# Locating the pressure at which TiNbSiC (R3m) attains a prescribed lattice parameter c

We ask what pressure brings the lattice parameter c of TiNbSiC (R3m) to 19.16 Å, allowing a deviation of 0.01 Å. The answer is sought through calculations with SevenNet-l3i5 in SevenNet 0.13.0. Only the settings 0, 2.5, 5 and 10 GPa are open to calculation, which means that the value in question has to be located within this fixed set.

Starting at 0 GPa, one obtains 19.29 Å.

It is known that pressure usually shortens the lattice parameters. With the current value too high, this fixes the side on which the search must continue, and the run with 5 GPa returned 19.16 Å. This meets the target 19.16 Å within the tolerance, which concludes the search after two runs.